The mean nearest-neighbour distance of CdSe (wurtzite) should come to 2.63 Å, within 0.01 Å. Runs with PET-OMAD-S in UPET 0.3.1 search for the share of Se replaced by Te that gives it. Runs are possible only at 0, 25, 50, 75 and 100 %.

A first run at 50 % yields 2.69 Å. The result is too high. To find the direction, a second run is made at 100 %, which gives 2.81 Å. From the last two runs, a straight line points to about 25 %. Running at the nearest setting, 25 %, gives 2.66 Å. Drawing a straight line through the last two results puts the target near 10 %. The closest available setting is 0 %, which gives 2.63 Å. That is close enough to the target of 2.63 Å, and the search stops after four runs.